The question is at which share of Se replaced by Te the volume per atom of InAgSe2 (R-3m) reaches 23.0 Å³, within 0.2 Å³. Calculations with HSE06 in the unnamed code answer it. Runs are available only at 0, 16.7, 83.3 and 100 %.

Starting at 0 %, the calculation gives 22.7 Å³. The starting setting was the most extreme one available. Its value fell short of the target. Settings on the far side do not exist, so the search moved the other way. With 83.3 %, the value is 26.6 Å³.

The target falls between the values at 0 % and 83.3 %. A run at 16.7 % gives 23.6 Å³. The result for 0 % lies on one side of 23.0 Å³, and the result for 16.7 % lies on the other. No setting lies between 0 % and 16.7 %. Neither result is close enough. The nearer result belongs to 0 % and is 22.7 Å³. A linear estimate for the target setting is about 6 %.